For VW7N8 (P3m1), the strain along [0001] under uniaxial stress is sought at which the mean nearest-neighbour distance equals 2.1380 Å to within 0.0007 Å. The runs are done with PBEsol in VASP 6.6.1. The available settings are limited to -0.75, 0, +0.75 and +1.5 %.

Starting at 0 % gives a value of 2.1330 Å. It is known that stretching a crystal usually moves its atoms apart. The value so far being too low, +0.75 % was chosen next and gave 2.1361 Å. A straight line through the last two runs reaches the target at about +1.21 %. The nearest available setting, +1.5 %, gives 2.1397 Å. The search ends without a match. The target of 2.1380 Å lies between the results for +0.75 % and +1.5 %, which are adjacent settings. Neither is within the tolerance. The nearer one is +1.5 %, with 2.1397 Å, and linear interpolation puts the target at about +1.15 %.